Which of 9 crystals with the fluorite structure has a minimum direct gap of 6.63 eV, within 0.10 eV, was determined by calculating the minimum direct gap of the candidates one by one with G0W0@PBE in ABINIT 10.8.3. The atomic positions and cell parameters had been optimized with PBE before these calculations were performed. The candidates are listed below together with their known mean atomic mass.

```
candidate	mean atomic mass (u)
BaCl2	69.4
CaCl2	37.0
MgF2	20.8
BaF2	58.4
SrCl2	52.8
ZnF2	34.5
SrF2	41.9
HfO2	70.2
PbF2	81.7
```

Candidates were selected with the help of earlier results for crystals with the fluorite structure, which show that a higher mean atomic mass mostly coincides with a smaller minimum direct gap.

Initially, CaCl2 was calculated, and its minimum direct gap was found to be 7.92 eV. This result is too high, so a crystal with a higher mean atomic mass was chosen next: SrCl2, whose mean atomic mass is 52.8 u. It gave 7.89 eV. A crystal with a higher mean atomic mass was required, since the result was too high. For BaCl2, with 69.4 u, the calculation yielded 7.85 eV. Since the value exceeded the target, PbF2, with a higher mean atomic mass of 81.7 u, was calculated next, yielding 6.68 eV. Since this result lies within the tolerance, the search was concluded with this crystal.